CP2K calculations with PBE guide the search. The target is a lattice parameter c of 20.56 Å for Si3Sn (R3m), within 0.04 Å. We vary the share of Si replaced by Ge. We can run the calculation only at 0, 33.3, 66.7 and 100 %.

At 0 % the calculation gives 20.09 Å.

With the first run placed at the extreme end of the range and its result too low, the search could only move in one direction. 66.7 % was therefore tried next, giving 20.57 Å.

We are within the tolerance now, and the search stops after two runs.

An interpolation gives about 65.3 % for exactly 20.56 Å.